The task is to find the biaxial strain in the (001) plane that brings the volume per atom of Fe2Ni (I4/mmm) to 11.539 Å³ within 0.020 Å³. I use MEAM in LAMMPS for each run. The settings available to me are -2, -1, 0, +1 and +2 %, and nothing in between.

Starting at +2 %, I get 11.753 Å³. +1 % is the next setting I try, because the value is too high and stretching a crystal usually gives it more volume. It yields 11.688 Å³. The straight line through the last two runs crosses the target at about −1.3 %. I therefore calculate at −1 %, the nearest setting, which yields 11.535 Å³. I am now within the tolerance of the target and stop after three runs.